# A crystal with the wanted minimum direct gap among crystals of three elements

The task is to find, among 11 crystals of three elements, one with a minimum direct gap of 0.48 eV within 0.10 eV. The minimum direct gap is calculated with LDA in CP2K 2026.2, candidate by candidate. The crystal structures were relaxed beforehand with PBE. For guidance, the table gives the mean atomic mass of every candidate, already known.

| candidate | structure | mean atomic mass (u) |
|---|---|---|
| Mg4HgO5 | R-3m | 37.78 |
| MgTiO3 | R-3 | 24.03 |
| K2NaCl3 | I4/mmm | 34.59 |
| MgZn7O8 | R3m | 38.12 |
| Y3GaN4 | P3m1 | 49.06 |
| Si4PbC5 | R3m | 37.96 |
| GaAl3N4 | P3m1 | 25.84 |
| ZrTiO4 | P2/c | 33.85 |
| Si7Ge8Sn | Cm | 56.02 |
| YAlO3 | R-3c | 32.78 |
| Si5GeN8 | R-3m | 23.22 |

Among crystals of three elements, a higher mean atomic mass has mostly gone with a smaller minimum direct gap in earlier results, and the choice follows this.

The first calculation, for Y3GaN4, gives 1.23 eV. Above target. The next candidate, Si7Ge8Sn, has a higher mean atomic mass of 56.02 u and gives 0.42 eV. That matches the target of 0.48 eV, so this crystal is the one sought. The search ends after two runs.